The aim was to find the number of layers at which Ga2SeS (P-3m1) attained a minimum direct gap of 1.954 eV within 0.040 eV. Calculations were performed with PBEsol+D3(BJ) in GPAW 26.7.0. Only the settings 1, 2, 3 and 4 layers were available for the calculations.

The search began at 4 layers, which gave 1.545 eV. An extreme setting was used first, and its result was too low. This left settings on one side only. Of these, 2 layers was calculated next, with a result of 1.980 eV. The result was accordingly accepted as matching the target of 1.954 eV, and the search was stopped.